# Locating the strain along [11-20] under uniaxial stress at which AlN (wurtzite) attains a given minimum direct gap

Calculations with PBE+D2 in ABINIT are used to locate the strain along [11-20] under uniaxial stress at which the minimum direct gap of AlN (wurtzite) reaches 4.207 eV to within 0.008 eV. Relaxation of the crystal structures had been carried out earlier, with PBEsol. Runs are limited to -2.25, -1.5, -0.75 and 0 %, and no intermediate settings are available.

Starting at -2.25 %, we obtain 4.310 eV.

At the extreme setting used first, the value was too high. Settings on one side are therefore the only ones left, and -0.75 % was tried next. It gave 4.208 eV. This lies within the tolerance, and the search is complete after two runs in total.